# Setting the biaxial strain in the (111) plane to match a wanted strain normal to the plane for SiC (zinc blende)

We want to find the biaxial strain in the (111) plane at which SiC (zinc blende) has a strain normal to the plane of -0.3 %, give or take 0.1 %. The runs use PBE+D3 in GPAW. Calculations are possible at -3, -1.5, +1.5 and +3 %, and at no other settings.

At -1.5 %, the first calculation comes out at 0.3 %.

The current result is too high. It is known that a crystal that is stretched in a plane usually gets thinner across it, so the search continues with +3 %. This gives -0.6 %.

From the last two runs, a linear estimate lands at about +1.5 %. The closest setting we have is +1.5 %. There the value is -0.3 %.

Since the value is within the tolerance, the workflow stops at this point.